For ZrHfCo4Si4 (Cmmm) we seek the strain along [010] under uniaxial stress that brings its uniaxial stress to -4.285 GPa, allowing a tolerance of 0.800 GPa. The calculations are run with PBE in CP2K. It should be borne in mind that the computations are limited to -3, -1.5, +1.5 and +3 %.

At +3 % the calculation gives 7.733 GPa.

As the current value is too high and more stretching needs more tensile stress, the search moves to -1.5 %. This gives -3.959 GPa. That result is close enough to the target of -4.285 GPa, and the search ends after two runs.